Selecting among crystals that contain silver by elastic constant C13

Calculations with LDA in CP2K are run on one candidate at a time to find which of 12 crystals that contain silver has an elastic constant C13 of 30.10 GPa, within 2.00 GPa. Earlier calculations supply the mean nearest-neighbour distance of the candidates, and the table below gathers these values.

```
candidate,mean nearest-neighbour distance (Å)
TlAgSe2 (I-42d),2.60
AlGaAg2Se4 (I-4),2.44
AlGaAg2S4 (I-4),2.31
YInAg2Se4 (I-4),2.60
YAgO2 (P6_3/mmc),2.08
CrAgTeSe (R3m),2.61
GaCd2AgSe4 (I-42m),2.48
AgSbI4 (P3m1),3.02
YInAg2S4 (I-4),2.48
AlCuAg (P3m1),2.57
GaAgSe2 (I-42d),2.45
ZnCuAgGeS4 (I-4),2.27
```

Earlier results for crystals that contain silver show that those with a larger mean nearest-neighbour distance mostly have a lower elastic constant C13, and this guided the choice of candidates.

Calculating YInAg2Se4 first yields an elastic constant C13 of 55.60 GPa. To bring the value down, the search turns to AgSbI4, which has a larger mean nearest-neighbour distance of 3.02 Å. Its result is 30.44 GPa. This crystal is therefore the one the search was looking for, found after two runs.